# Searching crystals that contain aluminium for a given formation energy

Our target is a formation energy of -2.41 eV/atom, within 0.10 eV/atom, among 12 crystals that contain aluminium. The formation energy is calculated one crystal at a time with SevenNet-l3i5+D3(BJ) in SevenNet.

Earlier calculations give us the volume per atom of every candidate, listed below.

<table>
<tr><th>candidate</th><th>structure</th><th>volume per atom (Å³)</th></tr>
<tr><td>AlIn2SbAs2</td><td>Imm2</td><td>28.7</td></tr>
<tr><td>Rb2AlAuF6</td><td>Fm-3m</td><td>16.2</td></tr>
<tr><td>AlIn3Sb4</td><td>Cm</td><td>33.5</td></tr>
<tr><td>La2ScAlO6</td><td>P4/mmm</td><td>12.1</td></tr>
<tr><td>ScTa2AlO8</td><td>P2</td><td>11.0</td></tr>
<tr><td>LaAl2BiO6</td><td>P4_2/mcm</td><td>10.8</td></tr>
<tr><td>AlGa3O6</td><td>R3</td><td>9.5</td></tr>
<tr><td>Al2GaAs3</td><td>Imm2</td><td>22.9</td></tr>
<tr><td>AlAsO4</td><td>P3_221</td><td>13.7</td></tr>
<tr><td>Sc5AlN6</td><td>P2/m</td><td>10.8</td></tr>
<tr><td>La2ScAlSe6</td><td>P4/mmm</td><td>24.5</td></tr>
<tr><td>ZnAlTlO4</td><td>R3m</td><td>12.0</td></tr>
</table>

Earlier results give a guide for crystals that contain aluminium: when the volume per atom is larger, the formation energy is mostly higher as well.

The first candidate is La2ScAlO6, and its formation energy comes out as -3.41 eV/atom. Since the result is below the target, we pick Al2GaAs3, with a larger volume per atom of 22.9 Å³. Result: -0.40 eV/atom. Going by a straight line through the last two points, a volume per atom of about 15.7 Å³ should hit the target. The nearest candidate left is Rb2AlAuF6 (16.2 Å³), giving -2.70 eV/atom. Let's close this search. Our rule and the runs so far tell us the right crystal should sit between 16.2 Å³ and 22.9 Å³ in volume per atom. There is no remaining candidate in that interval. Of everything we computed, Rb2AlAuF6 came closest, with -2.70 eV/atom.